We sought the strain along [001] under uniaxial stress at which the volume per atom of FeWO4 (P2/c) reaches 10.72 Å³, within 0.01 Å³. The volume per atom was calculated with PBEsol in VASP. Only -2, -1, 0, +1 and +2 % are available as settings for the runs.

Starting at 0 %, we obtain 10.81 Å³. The current result is too high. Because stretching a crystal usually gives it more volume, the search moved to -1 %, which gave 10.76 Å³. A straight line through the last two runs points to about -1.8 %. The run at -2 %, the nearest setting, gives 10.72 Å³. This meets the target within the tolerance. The search required three runs.

The following table gives every run, in the order in which it was carried out.

| strain (%) | volume per atom (Å³) |
|---|---|
| 0 | 10.81 |
| -1 | 10.76 |
| -2 | 10.72 |